**Reaching a set volume per atom in HfSe2 (CdI2 type) by varying the biaxial strain in the (0001) plane**

Which biaxial strain in the (0001) plane puts the volume per atom of HfSe2 (CdI2 type) at 24.59 Å³, within 0.03 Å³? Calculations with PBE+D3(BJ) in VASP settle it. Runs are only available at -0.5, 0, +0.5 and +1 %.

First run at 0 %, result 24.21 Å³.

So far the result is too low. Because stretching a crystal usually gives it more volume, the setting moves to +1 %, which gives 24.60 Å³.

This is within the tolerance, and the search is done.